Our goal is a crystal with a degree of spin polarisation near the Fermi level of 68 %, within 3 %, among 15 crystals of space group C2/m that contain nickel. With PBEsol in the unnamed code, we calculate one candidate at a time until we find one. For every candidate the mean nearest-neighbour distance is known from earlier calculations, and the table below summarises these values.

```
candidate,mean nearest-neighbour distance (Å)
FeCo2Ni2,2.45
CoNi2Pt,2.49
Ni7Pd,2.45
Fe2Ni,2.45
Fe4Ni3,2.39
Mn2NiS4,2.24
CoNi2Rh,2.48
Fe2Co4Ni,2.44
FeNi7,2.45
Fe5Ni2,2.43
NiPd,2.51
Fe4Ni,2.41
CoNi2Pd,2.48
CoNi2Ru,2.49
Ni7Pt,2.47
```

Among crystals of space group C2/m that contain nickel, earlier results show that the degree of spin polarisation near the Fermi level is mostly higher when the mean nearest-neighbour distance is larger, which gives us a sensible order in which to test the candidates.

We start with Mn2NiS4, whose degree of spin polarisation near the Fermi level comes out as 7 %.

Since we are below the target, the next candidate should have a larger mean nearest-neighbour distance. We choose Fe4Ni3, whose mean nearest-neighbour distance is 2.39 Å, and get 44 %.

Because the value is below the target, we look for a larger mean nearest-neighbour distance and take Fe2Co4Ni (2.44 Å). Its result is 62 %.

Too low. A crystal with a larger mean nearest-neighbour distance should bring us closer, so we try FeCo2Ni2 with 2.45 Å, which gives 68 %.

This is the crystal we wanted, found after four runs.